### Adjustment of share of Pb replaced by Ge to meet a mean nearest-neighbour distance specification for ZnPbO2 (single layer)

Target: a mean nearest-neighbour distance of 2.080 Å for ZnPbO2 (single layer), within 0.006 Å. The setting varied is share of Pb replaced by Ge, and the mean nearest-neighbour distance is calculated with AM05 using SIESTA 5.4.2. Only the following settings can be checked: 0, 25, 50, 75 and 100 %.

The first run, at 50 %, gives 2.050 Å. A second point is needed to find the direction, as the value is too low. At 25 % it is 2.067 Å. A straight line through the last two runs reaches the target at about 6 %. The nearest available setting is 0 %, which gives 2.096 Å. Result of the search: no setting found. The target, 2.080 Å, falls between the values for the neighbouring settings 0 % and 25 %, and neither is close enough. 25 % is nearer, at 2.067 Å. Interpolating linearly, the target would be reached at about 14 %.

For reference, the runs are tabulated here in the sequence in which they were carried out.

\begin{tabular}{lr}
\hline
share replaced (\%) & mean nearest-neighbour distance (Å) \\
\hline
50 & 2.050 \\
25 & 2.067 \\
0 & 2.096 \\
\hline
\end{tabular}